The aim here is to find the thickness of a film with (100) faces at which Sc4AlN5 (I4/m) has a band gap of 1.774 eV, give or take 0.050 eV. Each run uses r2SCAN in the unnamed code. For this, the options are 3.5, 6.9, 10.4 and 13.9 Å, with nothing outside that list.

The search opens with a run at 13.9 Å. The result is 0.873 eV. Run one used an extreme setting, and its value was too low. That leaves settings on one side only, and 6.9 Å comes next, giving 1.439 eV. The result moved toward the target without reaching it, so 3.5 Å comes next. It gives 1.801 eV. Close enough to 1.774 eV, so no further runs are needed.

All of the runs above appear in the following table, in order of execution.

```
thickness (Å)  band gap (eV)
13.9                   0.873
6.9                    1.439
3.5                    1.801
```